### Search among crystals of space group P3m1 for a specified value of the elastic constant C13

The task is to identify which of 15 crystals of space group P3m1 has an elastic constant C13 of 36.0 GPa within 4.0 GPa. Candidates are calculated one after another with PBEsol, using Quantum ESPRESSO 7.5. Values of mean nearest-neighbour distance from earlier calculations are given below for all candidates.

```
candidate  mean nearest-neighbour distance (Å)
AlBN2                                     1.64
MgCdHgTe3                                 2.80
Zn3HgSeS3                                 2.36
ScAl2InN4                                 1.95
MgBeSe2                                   2.31
MgBeCdS3                                  2.29
Zn2CdS3                                   2.35
SrGaSiH                                   2.10
MoSi3C4                                   1.90
TiWN                                      2.07
AlGaInP3                                  2.39
CaZnSe2                                   2.53
SrAlSiH                                   2.11
AlGa2N3                                   1.92
YInN2                                     2.18
```

Candidates were chosen with reference to earlier results for crystals of space group P3m1, which show that a larger mean nearest-neighbour distance mostly goes with a lower elastic constant C13. For MgCdHgTe3, the first candidate, the elastic constant C13 is calculated to be 26.9 GPa. A crystal with a smaller mean nearest-neighbour distance is required because the result lies below the target. CaZnSe2, with a mean nearest-neighbour distance of 2.53 Å, is calculated next and gives 34.7 GPa. As this value lies within the tolerance of the target, the search among the crystals was concluded with this candidate.